The task was to determine at which strain along the line at right angles to a shortest lattice vector under uniaxial stress GeS (single layer) has a minimum direct gap of 1.277 eV to within 0.006 eV. I answered it with PBEsol runs in GPAW. In this setup, runs are possible only at -0.8, 0, +0.8 and +1.6 %.

Starting point: 0 %, result 1.324 eV. With the value too high and only one run done, I chose -0.8 % as a probe. It gave 1.278 eV. The result lies within the tolerance of the target, so no further runs are needed.